Using VASP 6.6.1 with PBE, we look for the biaxial strain in the (0001) plane at which the volume per atom of Ti2AlC (P6_3/mmc) comes to 13.864 Å³, to within 0.060 Å³. At settings other than -1.5, 0, +1.5 and +3 %, no runs can be done.

The search begins at 0 %, with a result of 13.997 Å³.

It is known that stretching a crystal usually gives it more volume. With the current value too high, that points to -1.5 %, and the run there gives 13.672 Å³.

Closest to the target of 13.864 Å³ is 0 %, at 13.997 Å³, but it still lies outside the tolerance, as does the other neighbouring setting. The two settings, -1.5 % and 0 %, bracket the target. A straight line between their results meets it at about -0.6 %.